**Finding a target density among crystals that contain sulfur**

Among 13 crystals that contain sulfur, I looked for one with a density of 3.144 g/cm³ to within 0.200 g/cm³, running rVV10 in VASP on one candidate after the other. The following list gives the mean atomic mass of each candidate, known in advance.

```
candidate   structure  mean atomic mass (u)
Ti2NbSe2S4       P3m1                 52.76
NbReMo2S8       P-6m2                 60.62
TiSn2Se2S4       C2/m                 63.50
SnPbSeS        Pmc2_1                109.24
AlBCS            P3m1                 20.47
Bi8Se3S          P3m1                161.73
Ge4TeSeS2          Pm                 70.15
WMoS4           P-3m1                 68.01
PtSO             P3m1                 81.05
NiPS4            C2/m                 36.32
Nb2SO3             Pm                 44.31
H13C14S2N2        P-1                  8.82
PdS2             Pbca                 56.85
```

The choice follows a trend seen in earlier results for crystals that contain sulfur: those with a higher mean atomic mass mostly have a higher density as well.

The first candidate is H13C14S2N2, with a density of 1.475 g/cm³. Too low. The next candidate is NiPS4, whose mean atomic mass is higher at 36.32 u, and it gives 3.103 g/cm³. With this result inside the tolerance, the search is complete after two runs.